### Screening crystals of space group R3 for a given minimum direct gap

The aim is to find which of 11 crystals of space group R3 has a minimum direct gap of 4.00 eV, within 0.10 eV. The minimum direct gap is calculated for one candidate at a time, with PBE in VASP.

The table below lists the volume per atom for each candidate. The values come from earlier calculations.

```
candidate   volume per atom (Å³)
Li2HfWS6                    19.6
Na3AsH6O7                    9.8
KNaBi2O6                    16.7
NaLiTaNbS6                  20.8
La5ScO9                     16.2
LiGaSn2O6                   11.4
Li2MoSnO6                   10.7
BaSc2SnO6                   13.8
HfTiCd2O6                   12.9
LaAl2GaO6                   10.7
ScGaBi2O6                   13.4
```

For crystals of space group R3, earlier results link volume per atom and minimum direct gap. Those with a larger volume per atom mostly have a smaller minimum direct gap. This relation guides the choice. BaSc2SnO6 is calculated first. The result is 2.97 eV. Since the result is too low, Li2MoSnO6 is chosen next for its smaller volume per atom of 10.7 Å³. It yields 2.35 eV. The result for Li2MoSnO6 runs against the expected trend. Thus the volume per atom is not the only factor. Being below the target, this calls for a candidate with a smaller volume per atom. Na3AsH6O7, at 9.8 Å³, gives 4.00 eV. This value is within the tolerance. The search thus ends after three runs with this crystal.